Finding the strain along [110] under uniaxial stress that gives ZrCu (CsCl type) a chosen density

For ZrCu (CsCl type), we look for the strain along [110] under uniaxial stress that gives a density of 7.631 g/cm³ within 0.006 g/cm³. The density is calculated with EAM, using LAMMPS. Only the following settings can be used in a run: -1.6, -0.8, 0, +0.8 and +1.6 %.

We start at 0 %. The result is 7.682 g/cm³. The next run uses +1.6 % and gives 7.627 g/cm³. This choice follows from two facts: the value so far is too high, and stretching a crystal usually lowers its density. This lies within the tolerance around the target, and the search is complete after two runs. An interpolation between the runs places exactly 7.631 g/cm³ at about +1.484 %.